We are looking for a crystal with a band gap of 2.1 eV, within 0.1 eV, among 15 crystals that contain magnesium. The band gap of each candidate is calculated with MS2 in GPAW, one by one. For the geometry, an earlier relaxation with PBE was used. Each candidate's mean atomic mass is known in advance, as the table shows:

```
candidate           mean atomic mass (u)
MgZnO2 (Pmc2_1)                       30
MgIn3 (I4/mmm)                        92
MgIn3 (P4/mmm)                        92
MgZn2O3 (P3m1)                        34
MgAl (R-3m)                           26
Mg2Zn2AgAu (P-6m2)                    81
Mg2ZnO3 (Immm)                        27
MgSiO3 (R32)                          20
Mg3TeSeS (P3m1)                       52
MgZnO2 (P-4m2)                        30
MgCd2SeS2 (P3m1)                      65
MgCd (P3m1)                           68
KMg4AsO3 (P-6m2)                      29
MgZn2Se3 (P3m1)                       65
MgZn2CdO4 (Pm)                        41
```

Past results for crystals that contain magnesium point the way, since a higher mean atomic mass in these crystals has mostly come with a smaller band gap.

1. Our first calculation, for MgZn2Se3, gives 1.8 eV.
2. That is too low, so the next pick has a lower mean atomic mass: Mg3TeSeS, at 52 u. It gives 2.0 eV.

This crystal fits the target of 2.1 eV, and the search ends here.